Among 15 crystals of three elements, we look for one with a volume per atom of 14.05 Å³ within 0.40 Å³. r2SCAN calculations in the unnamed plane-wave code handle one candidate after the other.

The mean atomic mass is available in advance for every candidate and appears in the table below.

<table>
<tr><th>candidate</th><th>mean atomic mass (u)</th></tr>
<tr><td>CaHgO2 (R-3m)</td><td>68.17</td></tr>
<tr><td>CaHgF3 (R3c)</td><td>59.53</td></tr>
<tr><td>NbMo3N4 (P4/mmm)</td><td>54.60</td></tr>
<tr><td>Cu4SO (P-43m)</td><td>50.37</td></tr>
<tr><td>ScGa2N3 (P3m1)</td><td>37.74</td></tr>
<tr><td>CsRb3F4 (Pm-3m)</td><td>58.16</td></tr>
<tr><td>Al2CuRu3 (P4/mmm)</td><td>70.12</td></tr>
<tr><td>WMoO6 (P4mm)</td><td>46.97</td></tr>
<tr><td>BiFeO3 (cubic perovskite)</td><td>62.56</td></tr>
<tr><td>Zr6TeSe5 (P-62m)</td><td>89.15</td></tr>
<tr><td>LaTiAl4 (P6/mmm)</td><td>49.12</td></tr>
<tr><td>Sc4AlN5 (C2/m)</td><td>27.68</td></tr>
<tr><td>Ti2NbN3 (P-3m1)</td><td>38.44</td></tr>
<tr><td>VCo2Si2 (I4/mmm)</td><td>45.00</td></tr>
<tr><td>AuPd2Sn (P4/mmm)</td><td>132.13</td></tr>
</table>

Earlier results for crystals of three elements show that those with a higher mean atomic mass mostly have a larger volume per atom. This guides the choice among the candidates.

Sc4AlN5 comes first and gives a volume per atom of 10.80 Å³.

To raise the value, the next candidate is WMoO6, with a higher mean atomic mass of 46.97 u. It gives 14.04 Å³.

This crystal meets the target, and the search ends.